**Adjusting share of Cd replaced by Zn to reach a set band gap for CdCN2 (R-3m)**

At which share of Cd replaced by Zn does the band gap of CdCN2 (R-3m) reach 2.532 eV, within 0.010 eV? This is answered with r2SCAN calculations in the unnamed plane-wave code. The accessible settings are limited to 0, 33.3, 66.7 and 100 %, and no intermediate values can be run.

The first run, at 33.3 %, gives 2.731 eV. Too high so far. With only one run the direction is unknown, so 66.7 % is tried next and gives 2.636 eV.

Right direction, but not far enough yet. At 100 %, further along, the result is 2.534 eV. The search is complete, since this value is within the tolerance.

The table below gives every run from this study in the order it was carried out.

| share replaced (%) | band gap (eV) |
|---|---|
| 33.3 | 2.731 |
| 66.7 | 2.636 |
| 100 | 2.534 |